Using PBEsol in GPAW, I searched for the thickness of a film with (100) faces that gives MgZn4S5 (I-4) a minimum direct gap of 1.637 eV, within 0.020 eV. The available settings are 4.3, 8.6, 12.8 and 17.1 Å, and I have no runs between them.

I start at 4.3 Å, which gives 2.266 eV.

At the extreme setting used first, the computed value is too high. The remaining settings lie on a single side, and 8.6 Å is taken next. It gives 1.705 eV.

I move further in the same direction to 12.8 Å, since the last step was not enough. This gives 1.637 eV.

This result is within the tolerance, which ends the search after three runs.